Calculations at the PW91 level in VASP 6.6.1 were used to locate the biaxial strain in the (0001) plane at which Co (hcp) attains a volume per atom of 10.667 Å³, to within 0.020 Å³. Runs can be carried out only at -1.6, -0.8, 0, +0.8 and +1.6 %, with no intermediate settings.

The search starts at 0 % with a result of 10.782 Å³.

So far the value is too high. It is known that stretching a crystal usually gives it more volume, and the search therefore continues with -0.8 %, for which we obtain 10.667 Å³. This agrees with the target of 10.667 Å³ within the tolerance, and the search therefore ends here.